This memo tracks a search on LaAs (rock salt). The pressure is varied until the density is 6.057 g/cm³ within 0.020 g/cm³. All runs use PBE in Quantum ESPRESSO. The run grid is fixed at 0, 1, 2, 3 and 4 GPa. Points between these settings cannot be run.

The first run is at 0 GPa. It gives 5.968 g/cm³. The last result was too low. The next step follows because pressure raises the density. It is 1 GPa, which gives 6.057 g/cm³. This is within the tolerance. The search ends after two runs.